The question is which biaxial strain in the (001) plane brings the mean nearest-neighbour distance of BN (zinc blende) to 1.5589 Å, within 0.0020 Å. Calculations with MACE-MPA-0 in MACE answer it. The available settings are -2, -1, 0, +1 and +2 %. No others can be run.

Run one is at 0 %. It gives 1.5741 Å. So far the result is too high. Since stretching a crystal usually moves its atoms apart, the next setting is -1 %. It gave 1.5663 Å. A straight line through the last two runs reaches the target near -1.9 %. The nearest available setting is -2 %. It gives 1.5583 Å. This is within the tolerance. The search ends.